Search for the biaxial strain in the (001) plane that gives MgZnO2 (P4/mmm) the wanted strain normal to the plane

At which biaxial strain in the (001) plane does the strain normal to the plane of MgZnO2 (P4/mmm) reach −2.3 %, within 0.2 %? This was determined with LDA+U calculations in Quantum ESPRESSO. Only the settings -3, -1.5, +1.5 and +3 % were accessible in the calculations.

The first run, at −3 %, gives 2.7 %. Given that a crystal that is stretched in a plane usually gets thinner across it, and that the value so far is too high, the next setting is −1.5 %. It gives 1.3 %.

From a straight line through the two most recent results, the target should be met at roughly +2.4 %. At +3 %, the nearest available setting, the result is −2.2 %. That is close enough to −2.3 %, and the search concludes after three runs.